Which biaxial strain in the (100) plane brings Ta2Nb3VC6 (C2/m) to the wanted volume per atom?

We look for the biaxial strain in the (100) plane at which the volume per atom of Ta2Nb3VC6 (C2/m) reaches 10.68 Å³, within 0.02 Å³, and answer this with PBEsol calculations in VASP. At present the workflow accepts just the settings 0, +0.75, +1.5 and +2.25 %.

We start at +2.25 % and get 11.08 Å³. The last run leaves the value too high. It is known that stretching a crystal usually gives it more volume. Accordingly, the next run takes +1.5 %, giving 10.94 Å³.

A linear estimate from the last two runs puts the target near +0.11 %. We run the nearest available setting, 0 %, and get 10.67 Å³. This is within the tolerance, so the search ends.

The table below lists all runs described above, in the order in which we made them.

| strain (%) | volume per atom (Å³) |
|---|---|
| 2.25 | 11.08 |
| 1.5 | 10.94 |
| 0 | 10.67 |